The task was to find a crystal with a shear modulus of 23 GPa, within 2 GPa, among 10 crystals that contain lutetium. Calculations used PET-OMAD-S in UPET 0.3.1, one crystal after another. Earlier calculations gave the mean nearest-neighbour distance of each candidate. The table lists them.

| candidate | structure | mean nearest-neighbour distance (Å) |
|---|---|---|
| Lu3TlC | Pm-3m | 2.5575 |
| Lu2Pt2BiSb | R3m | 2.7968 |
| LuInN2 | P3m1 | 2.1639 |
| LuMg6Sc | P-6m2 | 3.1583 |
| LuPt3 | Cu3Au type | 2.8522 |
| LaLu4Sc3S12 | Pm | 2.5847 |
| LuScIn2N4 | Cm | 2.2775 |
| RbLuTe2 | R-3m | 3.1746 |
| Lu4Ag2AuIr | R-3m | 2.9295 |
| LuPO4 | I4_1/amd | 1.6717 |

Earlier results for crystals that contain lutetium showed a pattern. Those with a larger mean nearest-neighbour distance mostly had a lower shear modulus. This guided the choice.

The first candidate was RbLuTe2. Its shear modulus came out as 15 GPa. That was too low. So a crystal with a smaller mean nearest-neighbour distance came next: Lu4Ag2AuIr, with 2.9295 Å. It gave 36 GPa. A linear estimate placed the target at a mean nearest-neighbour distance of about 3.0812 Å. Among the remaining crystals, LuMg6Sc was closest at 3.1583 Å. It came out at 24 GPa. This was the one. It met the target of 23 GPa, and the search ended after three runs.